We want the band gap of Sc2TeS2 (Immm) to come to 0.535 eV, within 0.009 eV, and ask which biaxial strain in the (100) plane achieves this. The answer comes from LDA calculations in FLEUR. Before these calculations, the structures were relaxed with a different method, r2SCAN. We can carry out runs at 0, +1.5, +3 and +4.5 % and at no other settings.

We begin at 0 % and obtain 0.711 eV.

An extreme setting was used first, and it produced a value above what we want. The search can only go one way from there. The next run, with +1.5 %, gives 0.646 eV.

The last two points, joined by a straight line, reach the target at about +4.1 %. At +4.5 %, the nearest setting, the result is 0.532 eV.

This result lies within the tolerance, which completes the search.